This search targets a volume per atom of 10.322 Å³, within 0.020 Å³, for LaYAl2O6 (I-42m), varying the biaxial strain in the (001) plane. All runs use PBEsol in VASP 6.6.1. Runs can be performed at -0.8, 0, +0.8 and +1.6 %, and at no other setting.

Run 1 is made at +1.6 % and gives 10.635 Å³. It is known that stretching a crystal usually gives it more volume. As the value was too high, the search moved to 0 %, and the result was 10.418 Å³.

A straight line through the last two runs reaches the target at about -0.71 %. The nearest available setting is -0.8 %, which gives 10.313 Å³. This lies within the tolerance of the target value, and the search ends here.